**A target Young's modulus among crystals that contain aluminium**

The aim is to find, among 10 crystals that contain aluminium, one with a Young's modulus of 200.63 GPa, within 5.00 GPa. Candidates are calculated one by one with SevenNet-l3i5 in SevenNet. From earlier calculations, the formation energy is known for every candidate:

| candidate | formation energy (eV/atom) |
|---|---|
| AlGaCu2O4 (P-3m1) | -1.6979 |
| Al8Co6CuPt (Pmmm) | -0.6451 |
| Y6Al2O (Fm-3m) | -0.8719 |
| Al5Co2Cu3 (P4/mmm) | -0.3918 |
| CsAlS2 (C2/c) | -1.3613 |
| ZnAl4SnO8 (C2/m) | -2.1995 |
| AlP (zinc blende) | -0.6451 |
| Al3NiPtRu (P4mm) | -0.8166 |
| ScZr3HfAlN2 (P3m1) | -1.0374 |
| Sc3AlGa4O12 (R3) | -2.5646 |

Among crystals that contain aluminium, a higher formation energy has mostly gone with a lower Young's modulus in earlier results. The choice follows this trend.

The search starts with Al3NiPtRu, which gives 110.93 GPa. The result falls short of the target, so a crystal with a lower formation energy follows. AlGaCu2O4, with -1.6979 eV/atom, gives 170.07 GPa. A straight line through the last two results puts the target at a formation energy of about -2.1533 eV/atom. ZnAl4SnO8 comes nearest among those left, at -2.1995 eV/atom, and gives 171.63 GPa. Too low. Next comes Sc3AlGa4O12, with a lower formation energy of -2.5646 eV/atom. Result: 199.72 GPa. This is the crystal that was looked for, so the search ends.